The task is to find which of 10 crystals of space group F222 has a Drude plasma energy of 4.3 eV, within 0.1 eV. The Drude plasma energy is calculated for one candidate at a time with r2SCAN in the unnamed plane-wave code. Earlier calculations provide the volume per atom for every candidate, as given in the following table.

```
candidate   volume per atom (Å³)
TiWSi2Ge2                   14.6
TiNbSi4                     14.3
WSiGe                       14.2
ZrTiSi2Ge2                  16.2
HfTiSi2Ge2                  15.9
TiMoSi4                     13.7
TiMoSi2Ge2                  14.6
TiVSi4                      13.2
TiWSi4                      13.7
TiTaSi2Ge2                  15.1
```

The choice is guided by a trend seen in earlier results for crystals of space group F222: where the volume per atom is larger, the Drude plasma energy is mostly higher as well.

The first calculation, for TiVSi4, yielded 3.9 eV.

The result falls short of the target. The next candidate is therefore TiMoSi4, whose volume per atom is larger at 13.7 Å³. Its result was 3.2 eV.

The rule of thumb did not hold for TiMoSi4, whose result lies further from the target. The volume per atom alone is not decisive, so the search proceeds. As the value is too low, the search moved to a larger volume per atom, choosing TiTaSi2Ge2 (15.1 Å³). The calculation gave 4.3 eV.

This identifies the crystal in question, and no further candidates were examined.